Finding the share of Si replaced by Ge at which SiPbC2 (P3m1) reaches a target volume per atom

The task is to find the share of Si replaced by Ge at which SiPbC2 (P3m1) has a volume per atom of 15.78 Å³, to within 0.06 Å³. Calculations with PBE, performed in CP2K 2026.2, provide the answer. The setup permits calculations at 0, 33.3, 66.7 and 100 %, and no other values can be chosen.

We begin at 0 % and obtain 14.61 Å³.

An extreme setting was tried first. Its result falls short of the target, which leaves settings on one side only. Next: 33.3 %, with 15.00 Å³.

A linear estimate from the last two runs places the target near 100 %. We therefore run at 100 %, the closest setting available, and obtain 15.81 Å³.

With this value the target of 15.78 Å³ is met within the tolerance, and the search is finished.

For reference, the following table summarises every run in the sequence in which it was performed.

```
share replaced (%)  volume per atom (Å³)
0                                  14.61
33.3                               15.00
100                                15.81
```